The task is to find, among 10 crystals that contain hafnium, one with a band gap of 1.09 eV, give or take 0.10 eV. Each candidate is calculated in turn with r2SCAN in GPAW. Before these calculations, the structures had already been relaxed with PBE+D3(BJ). Each candidate comes with a known mean atomic mass:

```
candidate   structure  mean atomic mass (u)
ZrHfBr4Cl4         P2                    73
ZrHf2Se5S        P3m1                    97
HfSnCl8            P2                    58
HfW3Te2Se6       P3m1                   122
HfSnSe2S2        P3m1                    87
HfWSeS3          P3m1                    90
HfTiSe4         P-3m1                    90
ZrHfTe2Se2         Pm                   114
HfTeSe          P-3m1                   128
ZrHfS4           P2/m                    66
```

The choice of candidates draws on a trend seen in crystals that contain hafnium. There, a higher mean atomic mass mostly goes with a smaller band gap.

Starting with HfTiSe4, we get 0.00 eV.

That is too low, so the next candidate should have a lower mean atomic mass. The choice is ZrHfS4, whose mean atomic mass is 66 u. It gives 1.02 eV.

The result falls within the tolerance. This is the crystal the search set out to find.